The search covers 9 crystals of space group P-4m2 and looks for a band gap of 1.468 eV within 0.060 eV. Each candidate is calculated in turn with WC in FLEUR. Structure relaxation was done separately, with PBE.

The mean atomic mass of each candidate is already known:

```
candidate   mean atomic mass (u)
In2SbAs                   106.58
Al4BiSb3                   85.27
GaAlP2                     39.66
HfNbO4                     55.90
NaLi2AgS2                  34.81
Ga2PN                      46.11
ZrHf2TiO8                  52.01
ZrHfS4                     66.33
FeCo2NiPt4                126.59
```

Among crystals of space group P-4m2, earlier results show that a higher mean atomic mass mostly goes with a smaller band gap. This guides the choice of candidates. The search starts with ZrHfS4, whose band gap comes out as 0.717 eV. Too low. A candidate with a lower mean atomic mass is next, NaLi2AgS2 (34.81 u), which gives 1.462 eV. The search stops here, since this crystal matches 1.468 eV.